**Tuning the density of ZnPbTe2 (P-6m2) by varying the pressure**

For ZnPbTe2 (P-6m2), the pressure was varied to bring the density to 6.30 g/cm³, within 0.03 g/cm³. Each run was a PET-MAD-S 1.6+D3(BJ) calculation in UPET 0.3.1. Because runs were possible at 0, 0.5, 1 and 1.5 GPa only, the search was restricted to this set of settings.

The first run, at 1 GPa, gave 6.10 g/cm³.

At this point the value was too low. From physics, pressure raises the density. Following this, 1.5 GPa was run next and gave 6.30 g/cm³. This was within the tolerance of the target, so the search ended.